### Search among films that contain tellurium for a target minimum direct gap

A crystal with a minimum direct gap of 1.87 eV, within 0.05 eV, is sought among 10 films that contain tellurium. One candidate at a time is calculated with PBE in SIESTA 5.4.2.

The table below gives the mean nearest-neighbour distance of each candidate. All values come from earlier calculations.

```json
[
  {"candidate": "Hg2TeSe(11-20)", "crystal structure": "P3m1", "film": "9.1 Å", "mean nearest-neighbour distance (Å)": 2.7110},
  {"candidate": "Ga2Te5(100)", "crystal structure": "I4/m", "film": "11.8 Å", "mean nearest-neighbour distance (Å)": 2.7169},
  {"candidate": "BaTe(110)", "crystal structure": "rock salt", "film": "14.7 Å", "mean nearest-neighbour distance (Å)": 3.4400},
  {"candidate": "Na2Te(110)", "crystal structure": "–", "film": "8 Å, Na at the surface", "mean nearest-neighbour distance (Å)": 3.0998},
  {"candidate": "K4Na2Te3(110)", "crystal structure": "–", "film": "8 Å, K at the surface", "mean nearest-neighbour distance (Å)": 3.2257},
  {"candidate": "ZnTe(110)", "crystal structure": "zinc blende", "film": "6.6 Å", "mean nearest-neighbour distance (Å)": 2.6710},
  {"candidate": "AlCuTe2(110)", "crystal structure": "I-42d", "film": "6.5 Å", "mean nearest-neighbour distance (Å)": 2.6140},
  {"candidate": "Zn4TeSe3(10-10)", "crystal structure": "–", "film": "14 Å, Te at the surface", "mean nearest-neighbour distance (Å)": 2.4916},
  {"candidate": "Zn4CdTe5(100)", "crystal structure": "I-4m2", "film": "8.9 Å", "mean nearest-neighbour distance (Å)": 2.6758},
  {"candidate": "MgTe(10-10)", "crystal structure": "P6_422", "film": "6.5 Å", "mean nearest-neighbour distance (Å)": 2.7483}
]
```

Earlier results for films that contain tellurium show that those with a larger mean nearest-neighbour distance mostly have a larger minimum direct gap. This guides the choice among the candidates. Starting with MgTe(10-10), the result is 2.29 eV. Since the value is too high, Zn4TeSe3(10-10) is taken next for its smaller mean nearest-neighbour distance of 2.4916 Å. The result is 0.97 eV. Drawing a straight line through the last two results gives a mean nearest-neighbour distance near 2.6666 Å. ZnTe(110), with a mean nearest-neighbour distance of 2.6710 Å, is the nearest candidate left and yields 1.88 eV. The result agrees with the target of 1.87 eV within the tolerance. This crystal is the one looked for.